At which share of In replaced by Sc does the lattice parameter a of LaInO3 (Pnma) come to 5.99 Å? The answer is found by calculations with PBE in SIESTA 5.4.2. A deviation of up to 0.01 Å is accepted. The available settings are limited to 0, 25, 50, 75 and 100 %.

The first run is at 0 %. It gives 6.05 Å. With 50 %, the second run gives 5.94 Å. It is chosen because the first run, made at the end of the range, gave a value that is too high. Only one side of the range was left to search.

The last two results define a straight line. This line meets the target at about 27 %. The next run uses the nearest setting, 25 %, and gives 5.99 Å. This meets the tolerance. The workflow ends the search.

The table that follows gives all runs in the sequence in which they were carried out.

<table>
<tr><th>share replaced (%)</th><th>a (Å)</th></tr>
<tr><td>0</td><td>6.05</td></tr>
<tr><td>50</td><td>5.94</td></tr>
<tr><td>25</td><td>5.99</td></tr>
</table>